**Which of the phosphorus-doped crystals has the wanted substitution energy**

Using PBEsol in VASP, we calculate the substitution energy of 11 phosphorus-doped crystals one by one until one reaches 0.9 eV, within 0.2 eV. The table below lists the change in volume per atom of each candidate, taken from earlier calculations.

```
candidate  crystal structure                     defect  change in volume (%)
Ge2SnSe2S               P3m1  P-doped, cell of 24 atoms                 -1.47
ZrHf3C2N2               P4mm  P-doped, cell of 32 atoms                  2.68
Al2SbAs                 P3m1  P-doped, cell of 36 atoms                 -0.63
OsO2                P4_2/mnm  P-doped, cell of 24 atoms                  4.30
NbSi3C4                 P3m1  P-doped, cell of 32 atoms                 -0.62
Mg6ZnCdO8             P4/mmm  P-doped, cell of 32 atoms                 10.10
K3SbTe4                I-43m  P-doped, cell of 32 atoms                 -1.56
C                    diamond  P-doped, cell of 32 atoms                  4.64
ScTaN2              P6_3/mmc  P-doped, cell of 32 atoms                  3.44
Si4GeSn                   Cm  P-doped, cell of 36 atoms                 -0.21
HfSO                   P2_13  P-doped, cell of 24 atoms                  0.27
```

Within phosphorus-doped crystals, the substitution energy has mostly been higher where the change in volume per atom is larger, according to earlier results. This rule, limited to phosphorus-doped crystals, steers the choice of candidates.

The first calculation, for P-doped OsO2, gives a substitution energy of 3.3 eV. Since the result lies above the target, we turn to a crystal with a smaller change in volume per atom. This is P-doped HfSO, at 0.27 %, and it gives 3.1 eV. The value is too high. A smaller change in volume per atom should help, so P-doped Ge2SnSe2S (-1.47 %) is next. Its result is 0.9 eV. With this result the search is complete, and this is the crystal that was looked for.